Finding the biaxial strain in the (11-20) plane that gives Si2GeSn (P3m1) a set density

We calculate the density of Si2GeSn (P3m1) with GFN1-xTB in tblite 0.8.0 at several values of the biaxial strain in the (11-20) plane until it equals 4.111 g/cm³ within 0.005 g/cm³. The available settings are 0, +0.8, +1.6 and +2.4 %, and no others.

Start at +1.6 %, which gives 4.080 g/cm³. So far the value is too low, and stretching a crystal usually lowers its density. This points to 0 %, giving 4.143 g/cm³. The last two runs, joined by a straight line, point to about +0.81 %. At +0.8 %, the closest available, the result is 4.113 g/cm³. The result is close enough to 4.111 g/cm³, so the search is complete after three runs.